Target: a minimum direct gap of 2.381 eV for SrSnO3 (cubic perovskite), with a tolerance of 0.040 eV. We vary the pressure and calculate each case with PBEsol in VASP 6.6.1. The available runs are at 0, 2.5, 5 and 10 GPa only.

The first calculation is at 10 GPa, and it gives 2.938 eV. The first run used an end of the available range and gave a value above the target. Only settings on one side remain, so 5 GPa is run next. It gives 2.565 eV. The linear estimate from the last two runs is about 2.5 GPa. The nearest setting we can use is 2.5 GPa: 2.366 eV. The result matches 2.381 eV within the tolerance, which ends the search after three runs.

All the runs so far appear below, from first to last.

```
pressure (GPa)  minimum direct gap (eV)
10                                2.938
5                                 2.565
2.5                               2.366
```